## Searching among crystals that contain oxygen for a chosen density

Calculations with CHGNet 0.3.0 in the chgnet package are used to identify which of 13 crystals that contain oxygen reaches a density of 5.745 g/cm³, within 0.200 g/cm³. The candidates are treated one at a time. The table below gives the known mean atomic mass of every candidate.

```
candidate	mean atomic mass (u)
HfGeO3 (cubic perovskite)	59.8
Ta2O5 (I4/mmm)	63.1
Ba2TiO4 (I4/mmm)	55.2
PbTiO3 (Amm2)	60.6
V2CdO6 (C2/m)	34.5
Na2TiNiO4 (P2/m)	27.1
MoTe3O12 (Pmm2)	41.9
MgZnO2 (P4/mmm)	30.4
LuNbPb2O6 (P4/mmm)	77.8
Mg4Zn3O7 (R3m)	29.0
Bi2TeO2 (I4/mmm)	115.5
SrMnInO4 (I4mm)	45.9
AlPbH2O2F3 (P-1)	36.1
```

Among crystals that contain oxygen, previous calculations indicate that a higher mean atomic mass usually goes with a higher density. This trend informs which candidate to examine next.

Beginning with Mg4Zn3O7, the density is found to be 4.877 g/cm³. The last result lies below the target, which points to a crystal with a higher mean atomic mass. MoTe3O12, at 41.9 u, produces 4.891 g/cm³. Since the value is too low, the next candidate should have a higher mean atomic mass. Ba2TiO4, with 55.2 u, gives 5.781 g/cm³. The result identifies this crystal as the one sought, which concludes the search.